### A screen of crystals of space group I4mm for a chosen maximum zone-centre phonon frequency without LO shift

Which of 16 crystals of space group I4mm has a maximum zone-centre phonon frequency without LO shift of 626 cm⁻¹, within 20 cm⁻¹? To answer this, we run PET-OMat-S calculations in UPET, one candidate at a time.

Earlier calculations give the volume per atom of each candidate, as listed below.

| candidate | volume per atom (Å³) |
|---|---|
| AlNiAg | 14.077 |
| WMoO5 | 18.676 |
| ZrHf2CN2 | 12.121 |
| Ti3NbMoN5 | 10.045 |
| HfPdBi | 22.131 |
| SmInRh2Bi | 23.006 |
| Ge4SnTe3Se2 | 27.499 |
| Sc2AlIn2N5 | 11.678 |
| Cs2SnI5Cl | 47.271 |
| SnPb4Se2S3 | 27.925 |
| Fe2Co2Ni | 11.195 |
| CoNiIrSi6 | 13.870 |
| ZrTi2CN2 | 10.791 |
| Sc2AlGa2N5 | 10.332 |
| BaNi2GePb | 22.814 |
| ZrWSe5 | 41.336 |

The choice follows a trend from earlier results. In crystals of space group I4mm, the maximum zone-centre phonon frequency without LO shift is mostly lower when the volume per atom is larger.

We start with ZrWSe5, whose maximum zone-centre phonon frequency without LO shift comes out at 301 cm⁻¹.

With the result below the target, we turn to a smaller volume per atom. The candidate SnPb4Se2S3 has a volume per atom of 27.925 Å³ and gives 200 cm⁻¹.

Against the rule of thumb, SnPb4Se2S3 takes us further from the target. The volume per atom alone does not decide the outcome, and we go on. Because the result is too low, we move to a smaller volume per atom and choose Sc2AlGa2N5 (10.332 Å³). Its result is 743 cm⁻¹.

A straight line through the last two results places the target at a volume per atom of about 14.123 Å³. Of the remaining candidates, AlNiAg comes closest (14.077 Å³), and it gives 291 cm⁻¹.

Drawing a straight line through the last two points, we find the target at a volume per atom of roughly 11.301 Å³. We choose Fe2Co2Ni, whose volume per atom of 11.195 Å³ lies closest, and obtain 292 cm⁻¹.

To raise the result, we look for a crystal with a smaller volume per atom. ZrTi2CN2, at 10.791 Å³, gives 643 cm⁻¹.

That is close enough to 626 cm⁻¹, and the search ends with this crystal.